We look for the strain along [1-100] under uniaxial stress at which SiO2 (P6_422) has a volume per atom of 13.841 Å³, within 0.006 Å³, and run BKS calculations in LAMMPS to find it. We pick the answer from -1.5, -0.75, 0, +0.75 and +1.5 %, because those are the only settings we can run.

The first run, at 0 %, gives 13.813 Å³.

The current value is too low. Physics tells us that stretching a crystal usually gives it more volume. On that basis we pick +0.75 % next and get 13.843 Å³.

This meets the target of 13.841 Å³ within the tolerance, which ends the search after two runs.